## Which strain along [001] under uniaxial stress gives the wanted uniaxial stress for NbW3S8 (Pmm2)

This search looks for the strain along [001] under uniaxial stress that gives NbW3S8 (Pmm2) a uniaxial stress of 1.79 GPa. The tolerance is 0.40 GPa. Each run uses GFN1-xTB in tblite. The search is limited to -2.4, -1.2, +1.2 and +2.4 %. Runs cannot be made at any other setting.

The search starts at +2.4 %. The result is 3.69 GPa.

So far the result is too high. Since more stretching needs more tensile stress, the search moves to -1.2 %. That run gives -2.04 GPa.

The last two runs define a straight line. It meets the target near +1.2 %. The run is made at +1.2 %, the nearest setting, and gives 1.92 GPa.

That is close enough to 1.79 GPa. No further runs are needed.